## Finding the right thickness of a film with (010) faces for a chosen work function in HfTiSi2 (P2_1/m)

The question here is which thickness of a film with (010) faces brings the work function of HfTiSi2 (P2_1/m) to 4.040 eV, within 0.020 eV. We answer it with PBE calculations in CP2K. The crystal structures were relaxed beforehand with PBEsol, a different method from the one used for these values. Results can be obtained for 3.7, 5.5, 7.4 and 9.2 Å and nothing in between.

The search opens at 3.7 Å, with a result of 4.245 eV.

The opening run sat at one end of the range of settings, and its value was too high. With only one direction left to explore, we move to 7.4 Å, which produces 3.846 eV.

The target sits between what 3.7 Å and 7.4 Å gave, so the next run goes in between, at 5.5 Å, and yields 4.035 eV.

This meets the target of 4.040 eV within the tolerance, so no further runs are needed. In all, the search took three runs.